# Density of TiTa3C4 (Pmmm) and the strain along [010] under uniaxial stress required for a given value

The task is to find the strain along [010] under uniaxial stress at which TiTa3C4 (Pmmm) has a density of 12.68 g/cm³, to within 0.03 g/cm³. The answer is sought through LDA calculations in SIESTA 5.4.2. The settings open to calculation are restricted to -1.5, 0, +1.5 and +3 %.

The initial run is made at 0 % and gives 12.60 g/cm³. Given that stretching a crystal usually lowers its density, a value that is too low points towards −1.5 %. The run at that setting gives 12.74 g/cm³. Between the adjacent settings −1.5 % and 0 % the result passes through the target of 12.68 g/cm³, but neither value is within the tolerance. The best available is −1.5 %, at 12.74 g/cm³. By linear interpolation the target would be reached at about −0.9 %.